For AlGa5P2N4 (Cm), the share of N replaced by C is varied until the calculated lattice parameter c equals 8.1684 Å within 0.0090 Å. All runs use PBE in VASP. Only the following settings can be evaluated: 0, 8.33, 12.5 and 25 %.

At 8.33 %, the initial run gives 8.2399 Å. With the value too high and only one run available, the correct direction is unknown. A run at 25 % gives 8.3544 Å.

The last step went in the wrong direction, so the next run is made at 0 %, on the other side. It gives 8.1705 Å. This is within the tolerance of the target, and the search ends.